Consider 10 crystals that contain carbon. Using PBE in VASP, we calculate the volume per atom candidate by candidate until one reaches 16.17 Å³ within 0.30 Å³. The table below gives the mean atomic mass of each candidate, which is known in advance.

\begin{tabular}{lrr}
\hline
candidate & structure & mean atomic mass (u) \\
\hline
CO2 & P4/nmm & 15 \\
B3C2 & R-3m & 11 \\
WSi2C3 & R-3m & 46 \\
AlC3 & Fm-3m & 16 \\
Si2C & Pnnm & 23 \\
CaC3 & I4/mmm & 19 \\
Si2C3 & R-3m & 18 \\
WC & Fmmm & 98 \\
HfC3 & Pm-3n & 54 \\
MgTl2PtC6N6 & Fm-3m & 49 \\
\hline
\end{tabular}

Earlier results give a useful hint here. For crystals that contain carbon, a higher mean atomic mass mostly goes together with a larger volume per atom, so we can use the mean atomic mass of each candidate to guide the choice.

The search opens with CO2, whose volume per atom is 11.20 Å³. The value lies below the target, so the next candidate should have a higher mean atomic mass. We take HfC3, with 54 u, and obtain 9.73 Å³. With HfC3 the value moved the wrong way, which shows that the mean atomic mass is not the only thing that matters. We carry on. We are below the target and therefore move to a higher mean atomic mass. For WC, at 98 u, we find 16.13 Å³. The result meets the condition, so this is the crystal sought, found after three runs.